### Finding the pressure that gives LuNi2B2C (I4/mmm) a chosen lattice parameter a

Using MACE-MPA-0 in MACE, we look for the pressure that brings the lattice parameter a of LuNi2B2C (I4/mmm) to 3.495 Å, within 0.002 Å. The answer has to come from a fixed set of settings, because runs are possible only at 0, 2, 4 and 6 GPa.

The first run, at 6 GPa, gives 3.463 Å. The value so far is too low. Since pressure usually shortens the lattice parameters, we move to 4 GPa, which gives 3.473 Å. The last two runs, joined by a straight line, put the target at about -0.4 GPa. We take 0 GPa as the nearest setting and find 3.494 Å. That value lies close enough to the target, 3.495 Å, and we stop after three runs.